Finding the biaxial strain in the (100) plane at which Ni4B3 (C2/c) reaches the wanted strain normal to the plane

I wanted to find the biaxial strain in the (100) plane at which Ni4B3 (C2/c) has a strain normal to the plane of −2.0 % (tolerance 0.2 %), so I ran the chgnet package with CHGNet 0.3.0 at several settings. The settings available to me are -2, -1, +1 and +2 %, and nothing in between.

My first run, at +1 %, gave −1.0 %.

The last result was too high, and since a crystal that is stretched in a plane usually gets thinner across it, +2 % was the sensible next setting. That run gave −2.0 %. So +2 % is the answer, with −2.0 %. I needed two runs to get there.